### Finding the right pressure for a chosen lattice parameter a in ScInCdO4 (R3m)

We look for the pressure that gives ScInCdO4 (R3m) a lattice parameter a of 3.43 Å, within 0.01 Å. Each run is a PBEsol calculation in SIESTA. Runs were possible at a fixed set of settings only. These were 0, 2.5, 5, 7.5 and 10 GPa.

The search begins at 0 GPa, with a result of 3.46 Å. The search tries 5 GPa next and gets 3.43 Å. The reason for this choice is simple. The value was too high, and pressure usually shortens the lattice parameters. That meets the target of 3.43 Å, so the search is over.